**Searching crystals of space group I-4m2 that contain selenium for a specified minimum direct gap**

The task is to find which of 10 crystals of space group I-4m2 that contain selenium has a minimum direct gap of 1.296 eV, within 0.060 eV. The minimum direct gap is calculated for one candidate at a time with r2SCAN in VASP 6.6.1. The calculations used structures previously relaxed with PBEsol.

Known values of the mean atomic mass are available for all candidates and are given in the following table.

| candidate | mean atomic mass (u) |
|---|---|
| Zn5TeSe4 | 77 |
| CdPb4Se5 | 134 |
| MgCd2Se3 | 81 |
| Cd2HgSe2S | 103 |
| MgCd4Se5 | 87 |
| ZrHfSi2Se8 | 80 |
| Zn7Se2S5 | 55 |
| MgCd4Te3Se2 | 101 |
| Cd3Te2Se | 112 |
| Mg3Se2S | 44 |

Among crystals of space group I-4m2 that contain selenium, a higher mean atomic mass has in earlier results mostly gone with a smaller minimum direct gap, and the choice is made accordingly.

Starting with Cd3Te2Se, the calculated minimum direct gap is 1.064 eV.

With the value too low, the next choice is Cd2HgSe2S, whose mean atomic mass of 103 u is lower. The calculation gives 0.531 eV.

Contrary to expectation from the mean atomic mass, the result for Cd2HgSe2S is further from the target. The search proceeds with the remaining candidates. Since the value falls short of the target, the search moves to a lower mean atomic mass and takes ZrHfSi2Se8 (80 u). Its result is 1.305 eV.

The result agrees with the target of 1.296 eV within the tolerance, and this crystal is therefore the one that was sought.